Finding the strain along [0001] under uniaxial stress that gives Ge3N4 (P6_3/m) the mean nearest-neighbour distance I want

The question is at which strain along [0001] under uniaxial stress the mean nearest-neighbour distance of Ge3N4 (P6_3/m) reaches 1.8547 Å, within 0.0003 Å, and PBE calculations in VASP are used to find it. We can run the calculation at -1.6, -0.8, 0, +0.8 and +1.6 % and at no other setting.

A first calculation at 0 % comes out at 1.8521 Å. The value so far is too low, and since stretching a crystal usually moves its atoms apart, the next setting to try is +0.8 %, which gives 1.8546 Å. That falls within the tolerance, so no further runs are needed.